Here the question is which of 16 crystals of space group P6_3mc reaches an elastic constant C11 of 49.72 GPa, within 9.00 GPa. The candidates are calculated with PET-OMAD-S in UPET, one at a time.

For each candidate, the mean nearest-neighbour distance is known from earlier calculations:

| candidate | mean nearest-neighbour distance (Å) |
|---|---|
| MgS | 2.44 |
| NaHgP | 2.62 |
| TaInC2 | 2.06 |
| LiLaGe | 2.82 |
| TiAlWC | 2.26 |
| LaCdGe | 2.82 |
| KSnBi | 3.18 |
| CsSnP | 2.90 |
| MgHgS2 | 2.47 |
| HgS | 2.54 |
| BeHgS2 | 2.19 |
| MgHgPtSi | 2.64 |
| KSnAs | 2.90 |
| NaSnN | 2.30 |
| KSnSb | 3.10 |
| VGaC2 | 1.90 |

In earlier results for crystals of space group P6_3mc, the mean nearest-neighbour distance and the elastic constant C11 have mostly moved in opposite directions, so that a larger mean nearest-neighbour distance usually means a lower elastic constant C11. We follow this pattern when choosing the next candidate. We begin with TaInC2. Its elastic constant C11 comes out as 232.07 GPa. This is above the target. A larger mean nearest-neighbour distance should help. LiLaGe has a mean nearest-neighbour distance of 2.82 Å, and its result is 98.14 GPa. A linear estimate from the two most recent results suggests a mean nearest-neighbour distance of roughly 3.09 Å. The closest candidate left is KSnSb, at 3.10 Å, which yields 40.21 GPa. As the value falls short of the target, a crystal with a smaller mean nearest-neighbour distance is chosen next. This is CsSnP, at 2.90 Å, and the result is 51.02 GPa. This matches the target within the tolerance, so this crystal is the one we were looking for.